AlIn5P2N4 (Cm): finding the strain along [100] under uniaxial stress for a given density

We seek the strain along [100] under uniaxial stress at which AlIn5P2N4 (Cm) has a density of 5.520 g/cm³ (tolerance 0.004 g/cm³). The density is calculated with PBE, using VASP. We may carry out runs at 0, +1.2, +2.4 and +3.6 % and at no intermediate or additional settings.

We start at +2.4 % and obtain 5.493 g/cm³. At present the value is too low. It is known that stretching a crystal usually lowers its density, so the search moves to +1.2 %. This gives 5.521 g/cm³. That lies within the tolerance, and the search is complete after two runs. Interpolation between the runs puts the exact value of 5.520 g/cm³ at about +1.24 %.